It is asked at which biaxial strain in the (11-20) plane the strain normal to the plane of Sc2GaInO6 (R3) reaches 1.87 %, within 0.20 %. The question is answered by calculations with PBEsol in the unnamed plane-wave code. The settings open to calculation are restricted to -2, -1, +1 and +2 %.

The first run, at +1 %, gives -0.89 %.

Because the current result is too low and a crystal that is stretched in a plane usually gets thinner across it, the search proceeds to -1 %. The value found there is 0.89 %.

If the last two runs are joined by a straight line, the target is reached at about -2.1 %. The nearest setting that can be used is -2 %, where the value is 1.78 %.

With this result the target of 1.87 % is reached within the tolerance, and the search is ended.